For SiO2 (P3_221), we want the share of Si replaced by Ti at which its mean nearest-neighbour distance equals 1.6218 Å within 0.0090 Å. Runs with PET-OMAD-S in UPET 0.3.1 settle this. The settings available for the runs were 0, 33.3, 66.7 and 100 %, and no others.

At 100 %, the first calculation gives 1.8050 Å.

With the first run at an extreme setting and its value too high, every remaining setting lies on one side of it. Of these, we take 33.3 % next, and it gives 1.6458 Å.

Still short of the target after a step in the right direction, we move on to 0 % and get 1.6213 Å.

The result is within the tolerance, so the search is complete after three runs in total.

If we interpolate between the runs, a value of exactly 1.6218 Å would lie near 0.7 %.